14 crystals of space group Pm-3n are candidates. Target quasiparticle mass enhancement: 1.01, within 0.02. Each is calculated in turn with PBEsol+DMFT in w2dynamics. Relaxation of the structures was done earlier, with r2SCAN. The calculations assume a paramagnet at 600 K. Maximum instantaneous d-shell moment for each candidate, from earlier calculations:

```
candidate  max. instantaneous moment of a d shell (μB)
V3Al                                             1.947
Ta3Pd                                            0.894
V3Ge                                             1.889
Ta3Rh                                            1.295
Nb3Al                                            1.745
Nb3Si                                            1.726
V3Ni                                             1.905
Nb3Ni                                            1.744
AlMo3                                            1.755
Nb3Sn                                            1.746
Ti3Ir                                            1.632
IrMo3                                            1.768
Mn3Si                                            2.239
Mo3Si                                            1.739
```

Among crystals of space group Pm-3n, a larger maximum instantaneous d-shell moment has mostly gone with a larger quasiparticle mass enhancement in earlier results. The choice follows this. The first candidate, Nb3Al, gives 1.14. The result is too high, so Nb3Si follows, its maximum instantaneous d-shell moment smaller at 1.726 μB. Result 1.11. This is too high, so a crystal with a smaller maximum instantaneous d-shell moment is taken next: Ti3Ir, whose maximum instantaneous d-shell moment is 1.632 μB. It gives 1.19. The result for Ti3Ir goes the wrong way. Maximum instantaneous d-shell moment does not decide everything. Search goes on. To bring the result down, Ta3Rh was tried, having a smaller maximum instantaneous d-shell moment of 1.295 μB. It gives 1.02. This is the crystal sought, found after four runs.